In this example we wanted to know at which biaxial strain in the (001) plane the volume per atom of SnO2 (P4_2/mnm) reached 12.84 Å³, within 0.03 Å³. We answered this with LAK calculations in VASP. We restricted ourselves to 0, +1.2, +2.4 and +3.6 %, because no calculations could be carried out at any other setting.

Our first run was at +1.2 %. It gave 12.43 Å³.

At this point the value was too low. We knew that stretching a crystal usually gives it more volume, so we chose +2.4 % as the next setting, on the side that this pointed to. It gave 12.64 Å³.

We drew a straight line through the last two results. It crossed the target at about +3.5 %, so we ran the nearest available setting, +3.6 %, and got 12.85 Å³.

The value lay within the tolerance, and the search was complete after three runs.